Finding a crystal with a given formation energy among crystals that contain niobium

The question is which of 10 crystals that contain niobium has a formation energy of -1.310 eV/atom, within 0.040 eV/atom. The formation energy is calculated for one candidate at a time, with PET-OMAD-S in UPET. The following table lists the volume per atom of the candidates. Each value is taken from earlier calculations.

| candidate | volume per atom (Å³) |
|---|---|
| NbB2 (P6/mmm) | 9.1 |
| ZrNbSi2 (Pmmm) | 16.5 |
| Nb2SiN (P4/mmm) | 13.7 |
| Ta2NbN3 (P-6m2) | 10.6 |
| HfNbSi2 (Pmc2_1) | 15.9 |
| Zr2NbCN2 (I4mm) | 11.6 |
| ZrNb7N8 (C2/m) | 10.7 |
| NbW2Si6 (Fmmm) | 13.7 |
| Nb5Ge3 (I4/mcm) | 16.3 |
| TaNbAs2 (Pm) | 19.6 |

Earlier results for crystals that contain niobium show a pattern. Those with a larger volume per atom mostly have a higher formation energy. This guides our choice among them. The search begins with Nb5Ge3, which gives -0.551 eV/atom. This result is too high. A crystal with a smaller volume per atom is tried next. That is ZrNb7N8, with a volume per atom of 10.7 Å³. It gives -1.309 eV/atom. This value is close enough to -1.310 eV/atom. The search is complete after two runs.